## Selection of a crystal of prescribed maximum atomic spin moment from crystals of the NiAs type

Sequential PBEsol calculations in VASP are used to identify, among 9 crystals of the NiAs type, a crystal with a maximum atomic spin moment of 6.9 μB within 0.2 μB.

From earlier calculations, the candidates have the following mean nearest-neighbour distances:

| candidate | mean nearest-neighbour distance (Å) |
|---|---|
| MnBi | 2.815 |
| MnP | 2.285 |
| CoRu | 2.535 |
| GdN | 2.480 |
| GdAs | 2.944 |
| CoPt | 2.614 |
| FeS | 2.276 |
| VSe | 2.556 |
| FePd | 2.638 |

Earlier results for crystals of the NiAs type show that a larger mean nearest-neighbour distance mostly accompanies a larger maximum atomic spin moment. This trend guides the choice of candidates.

The first calculation, for MnP, yields 1.2 μB. The result is too low. Next is a crystal with a larger mean nearest-neighbour distance: MnBi, with 2.815 Å. It gives 3.4 μB. The value falls short of the target. GdAs, whose mean nearest-neighbour distance is larger at 2.944 Å, is calculated next. It gives 6.8 μB. The target of 6.9 μB is met by GdAs, with 6.8 μB, after three runs in total.